At what pressure does the change in volume per atom of NbNiSi4 (F222) come to −4.23 %, within a tolerance of 0.20 %? Calculations with optB88-vdW in CP2K are used to find out. For this question the available runs cover 2, 4, 6 and 8 GPa only.

The search begins at 4 GPa, where the result is −2.88 %. The result is above what is sought. To learn which way the setting should change, a second calculation is done at 6 GPa, which gives −4.15 %. This result lies within the tolerance, and the search ends.